Finding the thickness of a film with (10-10) faces that gives InSb (wurtzite) a target band gap

The goal is a band gap of 1.199 eV, within 0.030 eV, for InSb (wurtzite), and the setting we vary is the thickness of a film with (10-10) faces. All runs use HSE06 in VASP. The geometries were taken from an earlier relaxation with PBEsol. Runs are only possible at the following settings: 4, 8, 12 and 15.9 Å.

At 4 Å, the first calculation yields 1.813 eV.

Since the extreme setting we began with gave a value that was too high, the search could only proceed in one direction. Running 12 Å next gave 1.198 eV.

With that, the result sits within the tolerance of the target, and the search closes after two runs.